**Pressure as a route to a target maximum zone-centre phonon frequency without LO shift in GeO2 (rutile)**

The aim is to find the pressure at which GeO2 (rutile) has a maximum zone-centre phonon frequency without LO shift of 879.91 cm⁻¹, within 3.00 cm⁻¹. Each run is a PBEsol calculation in Quantum ESPRESSO. Only 0, 3, 6, 9 and 12 GPa are possible as settings for the runs.

The first run, at 0 GPa, gives 818.76 cm⁻¹. The first result, from a setting at the edge of the range, falls short of the target. What is left lies on one side of that setting. The run with 6 GPa follows, and its result is 850.61 cm⁻¹. A straight line through the last two points crosses the target at about 11.5 GPa. Of the available settings, 12 GPa is nearest. It gives 879.98 cm⁻¹. That lies within the tolerance around the target of 879.91 cm⁻¹. The search stops here.